Matching a required longitudinal speed of sound within crystals that contain iron

The task is to find which of 9 crystals that contain iron has a longitudinal speed of sound of 5.63 km/s, within 0.03 km/s. We calculate the longitudinal speed of sound one candidate at a time with PET-OMat-S in UPET. The mean atomic mass is known beforehand for each candidate:

```
candidate    structure  mean atomic mass (u)
Fe4CoPt5        P4/mmm                   126
FeCoNiPt          Pmmm                    92
Fe3Co2Ni6Pd         Pm                    62
Al3Fe4Ni          Cmmm                    45
CeFeRu            Imma                    99
GaFe3C           Pm-3m                    50
FeCo3             C2/m                    58
FeNi2           I4/mmm                    58
FeCo2Ni           R-3m                    58
```

The choice draws on earlier results for crystals that contain iron: where the mean atomic mass is higher, the longitudinal speed of sound is mostly lower.

First, Fe3Co2Ni6Pd yields 5.54 km/s. Below target. Next comes FeCo3, with a lower mean atomic mass (58 u), and the result is 5.63 km/s. That value meets the target, which identifies this crystal and ends the search.